Of 10 crystals of space group I4/mmm, the one whose phonon-limited resistivity at 300 K equals 5.20 μΩ cm to within 0.80 μΩ cm is to be identified. Calculations are done singly, with PBEsol using the unnamed plane-wave code. Earlier calculations provide the Drude plasma energy for every candidate, as given in the following table.

```
candidate  Drude plasma energy (eV)
Al4Cu                          9.28
BaRu2As2                       3.02
Ti2VC3                         4.47
HfAl3                          4.83
LaRu2Si2                       4.31
YOs2Si2                        4.98
Cu3Sn                          7.67
TiTaAl2                        4.98
Ti2NbCN2                       6.48
Pt3Mo                          5.30
```

In earlier work on crystals of space group I4/mmm, crystals with a higher Drude plasma energy have mostly shown a lower phonon-limited resistivity at 300 K. The next candidate is chosen with this in mind. The search began with HfAl3. Its phonon-limited resistivity at 300 K came out as 9.86 μΩ cm. As the value is too high, the search moved to a higher Drude plasma energy, choosing Pt3Mo (5.30 eV). The calculation gave 13.70 μΩ cm. Against expectation, Pt3Mo gave a result further from the target. The Drude plasma energy does not account for everything, and the search goes on. As the value is too high, the search moved to a higher Drude plasma energy, choosing Cu3Sn (7.67 eV). The calculation gave 5.58 μΩ cm. This identifies the crystal in question, and no further candidates were examined.